Runs with r2SCAN in the unnamed code determine at which pressure the density of AgAsSe2 (R-3m) equals 6.783 g/cm³, within 0.009 g/cm³. Our setup supports runs at 0, 0.5, 1, 1.5 and 2 GPa only.

The search begins at 0 GPa, with a result of 6.601 g/cm³.

The value so far is too low. Since pressure raises the density, the search moves to 1 GPa, which gives 6.691 g/cm³.

A straight line through the two latest results meets the target near 2.02 GPa, so the next run uses 2 GPa and returns 6.777 g/cm³.

The target of 6.783 g/cm³ is met within the tolerance, so no further run is needed.